Candidates: 10 films with (100) faces that contain germanium. Target work function: 4.25 eV, within 0.03 eV. Method: PBE in GPAW 26.7.0, one candidate at a time. Known values of the mean nearest-neighbour distance, from earlier calculations, are as follows:

```
candidate        crystal structure                     film  mean nearest-neighbour distance (Å)
Nb2GeSe(100)                  Imm2                    3.4 Å                                2.576
PdIrGe(100)                 P4/nmm                    5.8 Å                                2.483
MgMnGe(100)                 P4/nmm                    3.9 Å                                2.541
Zn3Ge(100)                  I4/mmm                    4.0 Å                                2.766
NiRuSiGe(100)                 P2_1                    4.7 Å                                2.415
Si2Ge3Pb(100)                I-4m2                    4.1 Å                                2.552
MnAlGe(100)                      –  10 Å, Mn at the surface                                2.510
LaYAlGe2Sn(100)                  –  10 Å, La at the surface                                2.897
TaWSi2Ge2(100)                C2/m                   16.4 Å                                2.658
PdPtGe2(100)                Pmn2_1                    3.7 Å                                2.549
```

The choice is guided by earlier results for films with (100) faces that contain germanium. There, a larger mean nearest-neighbour distance usually means a smaller work function. The opening candidate, Nb2GeSe(100), yields 4.78 eV. Too high. TaWSi2Ge2(100), with a larger mean nearest-neighbour distance of 2.658 Å, comes next. It yields 4.26 eV. This is the crystal that was looked for. The search took two runs.